The density of W3MoO12 (P4) is to be brought to 6.297 g/cm³, within 0.020 g/cm³, by choosing the biaxial strain in the (001) plane. Each run is a PBE calculation in CP2K 2026.2. Only -3, -2, -1 and 0 % may be used as settings for the runs.

Run 1 at 0 %: 6.261 g/cm³.

The current result is too low. Given that stretching a crystal usually lowers its density, -1 % is the sensible next choice, and it yields 6.357 g/cm³.

The search ends without a match. Settings -1 % and 0 % sit next to each other and bracket 6.297 g/cm³, but both miss the tolerance. Of the two, 0 % comes closest with 6.261 g/cm³. Interpolating linearly gives an estimate of about -0.4 % for the target.